We look among 13 crystals of four elements for one with a band gap of 1.411 eV, within 0.200 eV. The band gap is calculated with LDA in PySCF 2.15.1, one candidate after another. The crystal structures used here had been relaxed beforehand with PBEsol. The table below gives the mean atomic mass of each candidate, which is known beforehand.

```
candidate,structure,mean atomic mass (u)
GaInCu2O4,P-3m1,46.95
AlIn3As2P2,Pm,72.90
Cs2AgBiCl6,P4/mmm,79.54
KLaTi2O6,P4/mmm,36.97
BaSiCO,P3m1,48.36
ScAlGa2O6,R3,30.74
MgHgTeSe,Pmm2,107.87
SnGeSiC,Pmm2,57.86
Ta2InSnS4,P-6m2,90.46
Al3InAs2P2,Pm,50.94
LaYAl2O6,R32,37.78
Ba2AlSbO6,Fm-3m,51.94
ZrHfSi2O8,I-4m2,37.82
```

Among crystals of four elements, a higher mean atomic mass mostly goes with a smaller band gap, as earlier results show. This tells us which candidates to try first.

The first candidate is KLaTi2O6. Its band gap is 1.704 eV.

Since the value is too high, we choose ZrHfSi2O8, which has a higher mean atomic mass of 37.82 u. The calculation yields 4.599 eV.

Here the rule of thumb fails, since ZrHfSi2O8 lies further from the target than before. Other factors besides the mean atomic mass play a part, and the search continues. We are above the target, so a crystal with a higher mean atomic mass comes next. For Cs2AgBiCl6, with 79.54 u, the value is 0.000 eV.

A straight line through the last two results puts the target at a mean atomic mass of about 66.74 u. Of the candidates left, AlIn3As2P2 comes nearest, at 72.90 u, and it gives 0.333 eV.

The linear estimate from the last two results is a mean atomic mass of about 51.40 u. Among the remaining crystals, Al3InAs2P2, with 50.94 u, is nearest, and its value is 1.484 eV.

This value lies within the tolerance of the target, so this crystal is the one we were looking for.